# The search for a specified formation energy among crystals that contain aluminium

Among 14 crystals that contain aluminium, we seek one with a formation energy of -0.36 eV/atom (within 0.07 eV/atom). Candidates are calculated singly, with PET-OMAD-S in UPET 0.3.1, until one meets this.

For each candidate, the volume per atom is already known from previous calculations. These values are collected below.

```
candidate           volume per atom (Å³)
AlGa5Bi6 (P3m1)                     31.7
ScAlN2 (P-3m1)                       9.7
Al6RhIr (P-6m2)                     14.3
AlInTe3 (P6_3/mmc)                  30.8
ZnAl2Pt (P-3m1)                     17.5
BaSrAl8 (C2/m)                      22.3
HfAlAu2 (Heusler)                   17.5
AlPb (R-3m)                         24.6
Zr4AlSn (P-6m2)                     20.7
Al2In3As5 (Imm2)                    25.9
Al2SbP (R-3m)                       19.1
ScAlN2 (Pmn2_1)                     11.6
AlGaPN (I-4m2)                      12.9
Al2CdTe4 (P-42m)                    31.7
```

Earlier results for crystals that contain aluminium show that those with a larger volume per atom mostly have a higher formation energy. This guides the choice of the next candidate.

The search begins with AlGa5Bi6, for which the calculation gives 0.07 eV/atom. That is too high, so the next candidate is a crystal with a smaller volume per atom: Al2In3As5, whose volume per atom is 25.9 Å³. It gives -0.28 eV/atom. The last two results, taken on a straight line, point to a volume per atom of about 24.6 Å³. We therefore take AlPb, whose volume per atom of 24.6 Å³ is nearest, and obtain 0.28 eV/atom. With AlPb the value moved in the wrong direction, which shows that volume per atom does not decide everything. The search continues. As the result lies above the target, the next choice is ZnAl2Pt, with a smaller volume per atom of 17.5 Å³. It gives -0.43 eV/atom. This is the crystal that was sought, so the search stops after four runs.